Here it is shown how the pressure can be found at which the lattice parameter a of Pb2SeS (R-3m) equals 4.2473 Å to within 0.0050 Å. Each run is a calculation with rev-vdW-DF2 in VASP. For this question, the settings at which runs can be carried out are 0, 0.5, 1 and 2 GPa, and no others.

The first run is made at 0 GPa, and a value of 4.2882 Å is obtained. A value that is too high has been obtained. As pressure usually shortens the lattice parameters, the next run is made at 1 GPa. This run yields 4.2627 Å.

By a linear estimate through the last two points, about 1.60 GPa would be needed. The run is therefore made at 2 GPa, the nearest available setting, and gives 4.2388 Å. The search ends here without success. Between 1 GPa and 2 GPa there is no further setting, and the target of 4.2473 Å is passed somewhere between their results, yet both lie outside the tolerance. 2 GPa gives the nearest value, 4.2388 Å. Interpolating linearly, about 1.64 GPa would be needed.